For NaMgF3 (Pnma), the biaxial strain in the (001) plane is changed until the mean nearest-neighbour distance is 2.0526 Å, within 0.0005 Å. All runs are done with PBEsol in the unnamed plane-wave code. Only the values 0, +0.75, +1.5 and +2.25 % can be sampled in the calculations.

We start at 0 %. The result is 2.0485 Å. The value so far is too low. We know that stretching a crystal usually moves its atoms apart. The next run therefore used +1.5 %. It gave 2.0559 Å. From a straight line through the last two points, the target lies at about +0.83 %. The run at +0.75 % gives 2.0523 Å. This result lies close enough to the target of 2.0526 Å. The search stops after three runs.